This search covers 13 crystals with the zinc-blende structure. The target maximum zone-centre phonon frequency without LO shift is 769 cm⁻¹, within 20 cm⁻¹. Candidates are calculated one after the other with PET-OMAD-S in UPET.

Table: bulk modulus for each candidate, from earlier calculations.

| candidate | bulk modulus (GPa) |
|---|---|
| AlAs | 67.4 |
| ZnSe | 62.3 |
| HgTe | 37.4 |
| InP | 63.4 |
| GeSn | 49.1 |
| CdS | 60.0 |
| AlSb | 47.5 |
| SiC | 212.6 |
| CuBr | 54.3 |
| SiGe | 76.6 |
| TiN | 203.7 |
| SiSn | 56.3 |
| PtGe | 113.0 |

Earlier results for crystals with the zinc-blende structure show a trend. Those with a higher bulk modulus mostly have a higher maximum zone-centre phonon frequency without LO shift. This guides the choice of candidates.

1. The first candidate, AlSb, gives 309 cm⁻¹.
2. The result is too low. Next is a crystal with a higher bulk modulus: TiN, with 203.7 GPa. It gives 555 cm⁻¹.
3. This is too low. The next choice is SiC, whose bulk modulus is higher, at 212.6 GPa. It gives 781 cm⁻¹.

It matches 769 cm⁻¹ within the tolerance. The search ends with this crystal.